# Matching a target mean nearest-neighbour distance among crystals that contain lead

Among 12 crystals that contain lead, one with a mean nearest-neighbour distance of 2.4190 Å, within 0.0400 Å, was sought. Candidates were calculated one after another with PBEsol, using the unnamed plane-wave code. Each candidate's mean atomic mass had been known before the search and is given here.

| candidate | mean atomic mass (u) |
|---|---|
| Zn2Pb2As3P (R3m) | 100.1 |
| Nb2PbC (P6_3/mmc) | 101.3 |
| HgSnPb2Te4 (Imm2) | 155.5 |
| MgCdPb2Sb4 (I-4) | 129.8 |
| PbS2 (Fd-3m) | 90.4 |
| BaNb2Al2Pb3O12 (I4mm) | 59.5 |
| Zn2Hg3Pb3Se8 (Cmm2) | 124.1 |
| CsRb3Pb4Br12 (Pm) | 108.8 |
| Pb2BiPO6 (P4/mmm) | 75.0 |
| LiAu2Sn2Pb (R3m) | 140.9 |
| GePb2C (Pmn2_1) | 124.8 |
| TaPb2BiO6 (I4/m) | 90.0 |

In earlier results for crystals that contain lead, those with a higher mean atomic mass tended to have a larger mean nearest-neighbour distance. Candidates were chosen with this in mind.

1. First, LiAu2Sn2Pb was taken, giving a mean nearest-neighbour distance of 2.7577 Å.
2. Since the value exceeded the target, the next candidate was CsRb3Pb4Br12, with a lower mean atomic mass of 108.8 u. Its result was 3.0690 Å.
3. The result for CsRb3Pb4Br12 moved away from the target, against the rule of thumb, so the mean atomic mass was not all that counted. Since the value exceeded the target, the next candidate was Pb2BiPO6, with a lower mean atomic mass of 75.0 u. Its result was 2.0792 Å.
4. Taking a linear estimate through the two latest results, the target corresponded to a mean atomic mass of about 86.6 u. TaPb2BiO6 came nearest with 90.0 u and gave 2.1444 Å.
5. Since the value fell short of the target, the next candidate was Nb2PbC, with a higher mean atomic mass of 101.3 u. Its result was 2.4018 Å.

The crystal therefore met the requirement, and the search stopped here.